The aim was a maximum zone-centre phonon frequency without LO shift of 564.82 cm⁻¹ for ZnBeS2 (P3m1), with a tolerance of 1.00 cm⁻¹, reached by varying the strain along [0001] under uniaxial stress. All runs were done in VASP at the PBEsol level. Runs were available for 0, +1, +2 and +3 %, and only for these.

The run at +1 % came first and yielded 555.54 cm⁻¹. A second run was made at +2 %, because the value was too low and one run did not show the direction. This run gave 546.08 cm⁻¹.

The straight line through the last two points crossed the target at about 0.0 %. At 0 %, the nearest setting, the result was 564.64 cm⁻¹. This was within the tolerance, and the search ended after three runs.